This section searches 12 films with (100) faces for one with an ionisation energy of 8.8 eV, within 0.2 eV, calculating one candidate at a time with PBE in VASP.

Listed below is the band gap for each candidate, as found in earlier calculations.

```
candidate	crystal structure	film	band gap (eV)
GaIn2As2P(100)	Imm2	6.3 Å	0.5
SrCdGeTe4(100)	–	13 Å, Te at the surface	0.6
HfO2(100)	P4_2/mnm	12.1 Å	4.0
MgZnO2(100)	Ama2	14.8 Å	1.8
MgTa2O6(100)	P4_2/mnm	4.8 Å	3.3
Rb2SnO2(100)	P2_12_12_1	5.9 Å	1.9
Cs2S3(100)	Cmc2_1	7.8 Å	1.7
SiO2(100)	I4_1/amd	3.5 Å	4.9
GaAlN2(100)	Pca2_1	8.2 Å	2.0
MgZnF4(100)	P-42_1m	7.1 Å	4.6
GaInAs2(100)	C2	14.8 Å	0.5
TaSi2BiO8(100)	I-4m2	3.4 Å	1.7
```

Since earlier results for films with (100) faces show a higher ionisation energy mostly where the band gap is larger, the candidates are chosen with this in mind. First comes MgZnO2(100), whose ionisation energy comes out as 5.6 eV. Since the result is too low, the next candidate has a larger band gap. MgZnF4(100), with 4.6 eV, gives 8.9 eV. Since the result falls within the tolerance of the target, this crystal is the answer and the search ends.